Which of 16 crystals of space group R3m had a shear modulus of 29 GPa, within 2 GPa? We calculated one candidate after another with PET-OMAD-S in UPET.

From earlier calculations, the candidates had the following values of volume per atom:

| candidate | volume per atom (Å³) |
|---|---|
| AlBAs2 | 18.2 |
| ZnInAsTe | 28.2 |
| SiGe2Pb | 26.1 |
| NbSnC2 | 15.0 |
| In2AsP | 26.8 |
| GaInAs2 | 25.5 |
| Zn3CdTe3Se | 28.0 |
| InAlSb2 | 31.7 |
| Hf2TiNbN4 | 10.6 |
| GaInN2 | 13.4 |
| Cd4HgRh2Si | 19.2 |
| Nb3WMo3 | 16.7 |
| ZnCd3TeSe3 | 28.0 |
| ZrZnSb2 | 30.6 |
| Zn3Cd2Te3Se2 | 28.1 |
| Li4Au2SnPb | 17.3 |

The choice was guided by earlier results for crystals of space group R3m: a larger volume per atom mostly went with a lower shear modulus.

The shear modulus of SiGe2Pb, the first candidate, was 20 GPa. The value fell short of the target, so we moved to a smaller volume per atom and took GaInAs2 (25.5 Å³), which gave 29 GPa. With this result the crystal was identified, and the search was complete.